### Screening crystals of space group P4_332 for a given maximum atomic spin moment

We look for a maximum atomic spin moment of 1.05 μB, within 0.10 μB, among 10 crystals of space group P4_332. Each candidate is calculated in turn with PBE in VASP. For each candidate, the volume per atom is already available from earlier work. The table lists them.

```
candidate  volume per atom (Å³)
Zn2Co3C                    10.4
Li2Ni3Si                   12.4
Cr2Pd3C                    13.2
Mg2Ni3B                    11.7
Fe2Ir3B                    12.7
Li2Fe3B                    11.0
Cd2Co3C                    12.5
Fe2Au3C                    14.4
Li2Ni3C                     9.8
Al2Co3C                    10.4
```

To choose among the candidates, we use what earlier results show for crystals of space group P4_332: a larger volume per atom mostly comes with a larger maximum atomic spin moment.

We start with Al2Co3C. Its maximum atomic spin moment comes out as 0.00 μB.

Too low, so a larger volume per atom is wanted next. Mg2Ni3B, with 11.7 Å³, gives 0.00 μB.

Below the target. Next is Fe2Ir3B, with a volume per atom of 12.7 Å³, which is larger. The calculation gives 2.91 μB.

A straight line through the last two results puts the target at a volume per atom of about 12.1 Å³. Of the crystals left, Li2Ni3Si comes nearest, at 12.4 Å³, and gives 0.00 μB.

Through the last two results a straight line suggests a volume per atom near 12.5 Å³. Cd2Co3C, at 12.5 Å³, is the nearest of the remaining candidates and gives 0.75 μB.

After five runs, the search ends without a match. The results so far, together with the rule that guided the search, place the wanted volume per atom between 12.5 Å³ and 12.7 Å³, but none of the untried candidates falls in that range. The closest result was that of Cd2Co3C, at 0.75 μB.